Screening point defects in crystals that contain fluorine for a target defect formation energy

Here we search 12 point defects in crystals that contain fluorine for a defect formation energy of 11.22 eV, allowing 0.50 eV either way. Every calculation is an r2SCAN run in VASP 6.6.1, made for one candidate before moving on. The table below gives the outward shift of the neighbours of each candidate, taken from earlier calculations.

| candidate | crystal structure | defect | mean outward shift of neighbours (Å) |
|---|---|---|---|
| NaBiF6 | Fm-3m | Na vacancy, cell of 31 atoms | 0.007 |
| K2NaAlF6 | Fm-3m | F vacancy, cell of 39 atoms | −0.011 |
| Sc3C2F | P-3m1 | F vacancy, cell of 23 atoms | 0.006 |
| ZrVF6 | Fm-3m | Zr-on-V antisite, cell of 32 atoms | 0.020 |
| KCaCO3F | P-6m2 | Ca vacancy, cell of 27 atoms | 0.104 |
| BaClF | P4/nmm | Ba vacancy, cell of 23 atoms | 0.224 |
| Mg3CdF8 | P2/m | Mg vacancy (site 2 of 2), cell of 23 atoms | 0.180 |
| AlF3 | R-3c | F vacancy, cell of 31 atoms | −0.036 |
| K2GeF6 | P-3m1 | F vacancy, cell of 26 atoms | −0.086 |
| KNiF3 | cubic perovskite | K vacancy, cell of 39 atoms | 0.065 |
| ScF3 | ReO3 type | F vacancy, cell of 31 atoms | −0.036 |
| VTlAgF6 | F-43m | Tl vacancy, cell of 35 atoms | 0.100 |

Among point defects in crystals that contain fluorine, a larger outward shift of the neighbours has mostly gone with a higher defect formation energy in earlier results, and this guides which candidate to try.

Starting with the Mg vacancy in Mg3CdF8, the calculation gives 14.03 eV. Too high, so a smaller outward shift of the neighbours is wanted. We take the Ca vacancy in KCaCO3F (0.104 Å), which yields 11.06 eV. This is the crystal we were looking for, so the search ends here.